Adjusting the biaxial strain in the (100) plane until Ba2ZrTiO6 (P4/mmm) has the wanted mean nearest-neighbour distance

For Ba2ZrTiO6 (P4/mmm), I look for the biaxial strain in the (100) plane at which the mean nearest-neighbour distance comes to 2.1864 Å, within 0.0010 Å, using PBEsol in Quantum ESPRESSO. Keep in mind that the setup allows -1, 0, +1 and +2 % and nothing else.

My first run is at 0 %. It gives 2.1767 Å. At this point the result is too low, and stretching a crystal usually moves its atoms apart. That points to +1 %, and the run there gives 2.1811 Å. The linear estimate from the last two runs puts the target at about +2.2 %. At +2 %, the closest setting I can use, the value is 2.1858 Å. It falls within the tolerance, which ends the search after three runs.